The volume per atom of TiSiC2 (R3m) should come to 11.878 Å³, give or take 0.010 Å³. We vary the strain along [0001] under uniaxial stress and compute the volume per atom with PET-OMAD-S in UPET 0.3.1. The available settings are 0, +1.2, +2.4 and +3.6 %. No other settings can be run.

At 0 %, the first run gives 11.642 Å³. The current value is too low, and stretching a crystal usually gives it more volume. We therefore try +1.2 % and get 11.719 Å³. From the last two runs, a straight line hits the target at roughly +3.7 %. At +3.6 %, the closest setting, the result is 11.880 Å³. This lies within the tolerance of the target. The search took three runs.